We determine the strain along [001] under uniaxial stress for which the maximum zone-centre phonon frequency without LO shift of ZrTiO4 (I-4m2) equals 637.75 cm⁻¹ within 0.70 cm⁻¹, and we do so by running PBE calculations in VASP. Only the settings -3, -1.5, 0, +1.5 and +3 % are open to us for calculations.

We begin with a run at 0 %, which gives 636.32 cm⁻¹. This is too low, and one run does not show which way to move, so we make a second run at +1.5 %. It gives 639.91 cm⁻¹. The target of 637.75 cm⁻¹ lies between the results for 0 % and +1.5 %, two neighbouring settings, but neither result falls within the tolerance. The closest is 0 %, with 636.32 cm⁻¹. A straight line between the two results reaches the target at about +0.6 %.